We want to find the share of Sn replaced by Ge at which Si3Sn (Fmm2) has a bulk modulus of 73.53 GPa, to within 0.40 GPa, using PET-MAD-S 1.6 calculations in UPET. Calculations are available only at the following settings: 0, 33.3, 66.7 and 100 %.

The search opens with a run at 33.3 %, which gives 70.57 GPa. The value is too low, and the direction to move is not yet known, so a second run follows at 0 %. It yields 68.18 GPa.

Drawing a straight line through the two most recent results, the target lies at roughly 75 %. At the nearest setting, 66.7 %, the result is 73.54 GPa. Since this agrees with 73.53 GPa within the tolerance, the search is complete after three runs.